Which of the crystals of space group P4/mmm meets the maximum zone-centre phonon frequency without LO shift target

This search goes through 12 crystals of space group P4/mmm, one at a time, until one shows a maximum zone-centre phonon frequency without LO shift of 236 cm⁻¹ within 10 cm⁻¹. Method: PET-OMat-S in UPET. Mean nearest-neighbour distance of each candidate, from earlier calculations:

| candidate | mean nearest-neighbour distance (Å) |
|---|---|
| Sr2FeOsO6 | 2.131 |
| SrLuFe2O5 | 2.115 |
| Al3Ni4Cu | 2.485 |
| Al4Ni2AgRh | 2.580 |
| Ba2CeCrS6 | 2.644 |
| Ba2NbInO6 | 2.215 |
| Ba2MgHgO4 | 2.198 |
| Ti3Ru2Mo | 2.683 |
| Nb5V4W | 2.756 |
| TiVN2 | 2.095 |
| Ti2Ru3W | 2.652 |
| LaYTi2O6 | 2.124 |

Guide for the choice: in earlier results for crystals of space group P4/mmm, mean nearest-neighbour distance and maximum zone-centre phonon frequency without LO shift mostly move in opposite directions, a larger mean nearest-neighbour distance with a lower maximum zone-centre phonon frequency without LO shift.

1. Starting with Ba2NbInO6: 694 cm⁻¹.
2. Since the value is too high, Nb5V4W is tried next for its larger mean nearest-neighbour distance of 2.756 Å. It gives 236 cm⁻¹.

The search ends here, with this crystal as the answer.